Target: a density of 10.50 g/cm³ for Hf5Al2C3 (R-3m), within 0.01 g/cm³. I vary the strain along [11-20] under uniaxial stress and calculate with PBE, using VASP 6.6.1. My choice is limited to -3.6, -2.4, -1.2 and 0 %.

Starting point −2.4 %. Result: 10.41 g/cm³.

The value so far is too low. Since stretching a crystal usually lowers its density, I moved to −3.6 %, which gave 10.49 g/cm³. That meets the target of 10.50 g/cm³, and I end the search.